The target is a volume per atom of 18.43 Å³ ± 0.01 Å³ for LiHg (CsCl type). The strain along [110] under uniaxial stress is varied, and each setting is evaluated with PET-OMat-S in UPET. Calculations are available only at -1.5, -0.75, 0 and +0.75 %.

The first run, at 0 %, gave 18.53 Å³.

As the result is too high and stretching a crystal usually gives it more volume, the search was moved accordingly. With −0.75 %, 18.44 Å³ was obtained. This is within the tolerance of the target, and the search was ended after two runs.